Choosing the pressure to tune the Fermi velocity of GaCo (CsCl type)

We searched for the pressure that brings the Fermi velocity of GaCo (CsCl type) to 4.11 ×10⁵ m/s within 0.02 ×10⁵ m/s, using HISS in the unnamed code. Runs are available only at 0, 5, 10, 15 and 20 GPa.

The first run, at 0 GPa, gives 3.77 ×10⁵ m/s. Since the first run was already at an end of the range and came out too low, all remaining settings lie on one side. 5 GPa is next and gives 3.89 ×10⁵ m/s.

From a straight line through the last two runs, the estimate is 14.2 GPa. The run at 15 GPa, nearest to it, gives 4.12 ×10⁵ m/s. The target, 4.11 ×10⁵ m/s, is met within tolerance, and the search ends.